## Strain along [001] under uniaxial stress as a control on the volume per atom of Si2C3 (I-4m2)

Our target is a volume per atom of 9.40 Å³ for Si2C3 (I-4m2), within 0.01 Å³. We vary the strain along [001] under uniaxial stress and calculate each setting with PBEsol in Quantum ESPRESSO 7.5. The answer has to come from a fixed set of settings, because runs are possible only at -2.4, -1.2, 0, +1.2 and +2.4 %.

The first run, at +2.4 %, gives 9.50 Å³.

So far the result is too high. We know that stretching a crystal usually gives it more volume. This points us to +1.2 %, and the run there gives 9.44 Å³.

The last two runs, joined by a straight line, put the target at about +0.4 %. We take 0 % as the nearest setting and find 9.38 Å³.

The target, 9.40 Å³, lies between the results for 0 % and +1.2 %, but neither is within the tolerance. The closest is 0 %, with 9.38 Å³. A straight line between the two results reaches the target at about +0.4 %.

We now collect the runs above in one table, keeping the order in which they ran.

| strain (%) | volume per atom (Å³) |
|---|---|
| 2.4 | 9.50 |
| 1.2 | 9.44 |
| 0 | 9.38 |